At which pressure does the minimum optical phonon frequency of ScInN2 (P3m1) reach 123.12 cm⁻¹, within 0.50 cm⁻¹? I answer this with PBEsol calculations in VASP 6.6.1. Keep in mind that the calculations cover just 0, 3, 6, 9 and 12 GPa. Values in between were not computed.

My first run, at 0 GPa, gives 121.48 cm⁻¹. Because the first setting was already the last one available in its direction, a value that is too low leaves me with one side to search. I pick 6 GPa and obtain 124.50 cm⁻¹.

By a straight line through the two most recent points, the target lies at about 3.3 GPa. At 3 GPa, the closest setting I can use, I get 122.22 cm⁻¹. The target of 123.12 cm⁻¹ falls between the results of the neighbouring settings 3 GPa and 6 GPa, and neither lies within the tolerance. So I end without a match and note 3 GPa as the closest, with 122.22 cm⁻¹. Drawing a straight line between the two results, I estimate about 4.2 GPa.

For reference, I collect every run from the steps above in the following table, in the order in which they were made.

| pressure (GPa) | min. optical phonon at Γ (cm⁻¹) |
|---|---|
| 0 | 121.48 |
| 6 | 124.50 |
| 3 | 122.22 |